Screening films that contain magnesium for a target surface energy

The task is to find which of 11 films that contain magnesium has a surface energy of 0.816 J/m², within 0.050 J/m². The surface energy is calculated for one candidate at a time with r2SCAN in the unnamed code. The following table lists the mean nearest-neighbour distance for each candidate, taken from earlier calculations.

\begin{tabular}{lrrr}
\hline
candidate & crystal structure & film & mean nearest-neighbour distance (Å) \\
\hline
MgNiO3(0001) & R-3 & 13.5 Å & 1.8778 \\
Mg2Zn2SeS3(11-20) & P3m1 & 5.9 Å & 2.3333 \\
Mg3Sn(0001) & P6\_3/mmc & 10.3 Å & 3.1007 \\
CaMg2Sb2(10-11) & P-3m1 & 10.6 Å & 2.8567 \\
MgZnSe2(10-10) & R-3m & 7.7 Å & 2.4522 \\
MgCdO2(10-10) & R-3m & 5.4 Å & 1.9872 \\
MgGeO3(10-11) & R-3 & 8.2 Å & 1.8472 \\
La2MgMnO6(11-20) & R-3 & 11.0 Å & 1.9867 \\
SrMg2As2(11-20) & P-3m1 & 4.4 Å & 2.6749 \\
Mg2ZnSe2S(100) & Cmc2\_1 & 12.3 Å & 2.4288 \\
MgZn3O4(010) & Cm & 8.1 Å & 1.9164 \\
\hline
\end{tabular}

The choice of candidate follows a trend from earlier results for films that contain magnesium: where the mean nearest-neighbour distance is larger, the surface energy is mostly lower.

For MgNiO3(0001), the first candidate, the result is 1.003 J/m².

The result lies above the target. Next is MgCdO2(10-10), whose mean nearest-neighbour distance of 1.9872 Å is larger, and the calculation gives 1.761 J/m².

The result for MgCdO2(10-10) moved away from the target, against the rule of thumb, so mean nearest-neighbour distance is not all that counts. The search continues. With the value too high, CaMg2Sb2(10-11) follows, with a larger mean nearest-neighbour distance of 2.8567 Å. It yields 0.813 J/m².

The value meets the target 0.816 J/m² within the tolerance, so this crystal is the result of the search.